**Search among crystals that contain oxygen for a crystal with a prescribed density**

To find a crystal among 11 crystals that contain oxygen with a density of 5.65 g/cm³ (within 0.10 g/cm³), candidates were calculated one after another at the PBE level using VASP.

The previously known mean atomic masses of the candidates are collected in the following table.

| candidate | mean atomic mass (u) |
|---|---|
| Y2O3 (P-3m1) | 45.2 |
| SrCd4PbO6 (Cmmm) | 70.0 |
| Ge2CO6 (C222) | 28.1 |
| Li2Al3AuO6 (C2/m) | 32.3 |
| LaYTa2O8 (P2) | 59.8 |
| Sr2LaRuO6 (R-3) | 51.1 |
| YAgO2 (P6_3/mmc) | 57.2 |
| KNaPd4O6 (R3m) | 48.6 |
| BaNb2P2O11 (R-3m) | 35.1 |
| YGaO3 (I4/mcm) | 41.3 |
| Ta2GeSnO8 (I-4) | 56.8 |

The choice among the candidates is guided by earlier results for crystals that contain oxygen, in which a higher mean atomic mass mostly came with a higher density.

A first calculation for LaYTa2O8 gives 7.44 g/cm³. Being too high, this led us to a candidate with a lower mean atomic mass, namely Y2O3 (45.2 u), for which the calculation gives 5.45 g/cm³. A linear estimate from the last two results places the target near a mean atomic mass of 46.7 u. The closest remaining candidate is KNaPd4O6, with 48.6 u. It gives 4.94 g/cm³. This result for KNaPd4O6 goes against the rule of thumb, moving away from the target, and so the mean atomic mass cannot be all that matters. As the result is too low, Ta2GeSnO8 was taken next because of its higher mean atomic mass, 56.8 u, and it gives 8.14 g/cm³. On a linear estimate from the two most recent results, the target corresponds to a mean atomic mass near 50.4 u. The closest remaining candidate is Sr2LaRuO6, at 51.1 u. Its result is 5.63 g/cm³. This matches the target of 5.65 g/cm³ within the tolerance, so this crystal is the one in question.